A target volume per atom among crystals of space group P-3m1

Which of 11 crystals of space group P-3m1 has a volume per atom of 21.1 Å³, within 0.5 Å³? We compute the volume per atom one candidate at a time with PBEsol in the unnamed plane-wave code. Known values of the mean atomic mass for the candidates:

```
candidate   mean atomic mass (u)
Nb3SnPb2O9                 63.72
Zr2TaC2N                   66.90
SrCd2Si2                   73.72
ZrHf2O6                    60.47
SrCd2F6                    47.38
Zr2SiN3                    42.09
La2SeO2                    77.76
BaCd2As2                  102.40
Cd2SnS3                    73.28
ZrTi                       69.55
InAg2Au                   131.88
```

For crystals of space group P-3m1, earlier results mostly pair a higher mean atomic mass with a larger volume per atom, and this guides the search. We start with ZrTi, which gives 19.6 Å³. Below the target, hence SrCd2Si2 next, whose mean atomic mass of 73.72 u is higher. Result: 24.4 Å³. Since the value is too high, we pick Cd2SnS3 with its lower mean atomic mass (73.28 u) and obtain 21.0 Å³. This lies close enough to the target of 21.1 Å³, which makes this crystal the answer.